**Which pressure gives the target band gap in Al2CO (P-6m2)**

Runs in Quantum ESPRESSO 7.5 with PBEsol are used to find the pressure at which the band gap of Al2CO (P-6m2) comes to 1.94 eV, to within 0.02 eV. The available settings are 0, 3, 6 and 9 GPa, and no others.

A first run is made at 0 GPa. It gives 1.75 eV.

Since the first run sat at the edge of the available settings and its value was too low, the remaining settings all lie on one side. Of these, 3 GPa is tried next and gives 1.83 eV.

On a linear estimate the target lies at about 7.1 GPa. The nearest setting that can be used is 6 GPa. It gives 1.91 eV.

The last step went the right way but not far enough. Next is 9 GPa, which gives 1.99 eV.

No setting meets the tolerance. The target of 1.94 eV lies between the results for 6 GPa and 9 GPa, which are neighbouring settings, but neither is close enough. The nearer is 6 GPa, at 1.91 eV. A straight line between the two results reaches 1.94 eV at about 7.1 GPa.